# The formation energy of crystals that contain tungsten: a screening study

Among 11 crystals that contain tungsten, a crystal with a formation energy of -0.2071 eV/atom, within 0.0400 eV/atom, is sought. Each candidate is calculated in turn with rev-vdW-DF2 using VASP.

The table below gives the known mean atomic mass of each candidate.

| candidate | structure | mean atomic mass (u) |
|---|---|---|
| TaW3S8 | Pmm2 | 82.41 |
| WMoTe3Se | Pmm2 | 123.59 |
| WTeS | Pm | 114.50 |
| TiWTeSe3 | P3m1 | 99.37 |
| ReWMo2S8 | Cm | 68.20 |
| W3MoTe6Se2 | Pm | 130.92 |
| WMo3Te6Se2 | Pm | 116.27 |
| ZrW2O8 | P-3m1 | 53.35 |
| NbWS4 | P-6m2 | 67.50 |
| Ti2VWSi8 | C222 | 46.27 |
| WMoTe4 | P3m1 | 131.70 |

Earlier results for crystals that contain tungsten show that a higher mean atomic mass mostly comes with a higher formation energy. This trend guides the choice of candidates. For ZrW2O8, the first candidate, the formation energy comes out as -2.5939 eV/atom. Since the value falls short of the target, a crystal with a higher mean atomic mass is chosen next. This is WMoTe4, at 131.70 u, which gives -0.1545 eV/atom. The linear estimate from the last two results is a mean atomic mass of about 130.01 u. W3MoTe6Se2, with 130.92 u, is the nearest remaining candidate. Its result is -0.1861 eV/atom. At -0.1861 eV/atom, the result for W3MoTe6Se2 meets the target. In total, three runs were made.